The task is to find, among 12 crystals that contain lead, a crystal with a shear modulus of 114.3 GPa within 4.0 GPa. We use GFN1-xTB in tblite and treat the candidates one by one.

The following table gives, for every candidate, the volume per atom known from earlier calculations.

```
candidate    structure  volume per atom (Å³)
Si2PbN4          I-42d                 12.54
Si2Ge5Sn2Pb         C2                 26.45
Mo6PbSe4S4         P-1                 21.02
Si5Sn2Pb            Pm                 26.49
Si2Ge4SnPb        P3m1                 26.87
Si5PbC6             Cm                 12.08
Ge11Pb            P3m1                 25.55
Ge4Sn3Pb          Amm2                 29.11
Si5PbN8          F-43m                  9.92
Ge4PbC3           P3m1                 16.86
Si3Ge5SnPb          P1                 25.42
Si2PbN4            R3m                 10.77
```

The choice of the next candidate follows a trend seen in earlier results for crystals that contain lead: a larger volume per atom mostly comes with a lower shear modulus. The first candidate is Si5Sn2Pb, and its shear modulus comes out as 27.4 GPa. This result is too low, so we turn to a crystal with a smaller volume per atom: Si5PbC6, whose volume per atom is 12.08 Å³. It gives 117.4 GPa. The result meets the target of 114.3 GPa, so this crystal is the one sought.